Task: find the biaxial strain in the (001) plane at which the volume per atom of Ti4Si3Ge (P2/m) reaches 14.69 Å³, within 0.02 Å³. We answer this with PBEsol calculations in VASP. Pick the setting from this list: -1.6, -0.8, 0, +0.8 and +1.6 %. Other values cannot be run.

We start at 0 %. The result is 14.56 Å³. The value so far is too low. Since stretching a crystal usually gives it more volume, we move to +0.8 %. It gives 14.68 Å³. We are close enough to 14.69 Å³ now, so we stop. In total we made two runs.